This section asks one question. What strain along [010] under uniaxial stress gives TiSi (Pnma) a transverse strain of -0.139 %, within 0.030 %? Runs with PET-OMat-S in UPET settle it. Only the settings -1, -0.5, +0.5 and +1 % are available for runs.

First, a run at -0.5 %. It gives 0.165 %. The value so far is too high. It is known that a crystal that is stretched in one direction usually shrinks across it. The next run therefore used +0.5 % and gave -0.143 %.

The value falls within the tolerance. The search took two runs in all. An interpolation between the runs gives about +0.487 % for exactly -0.139 %.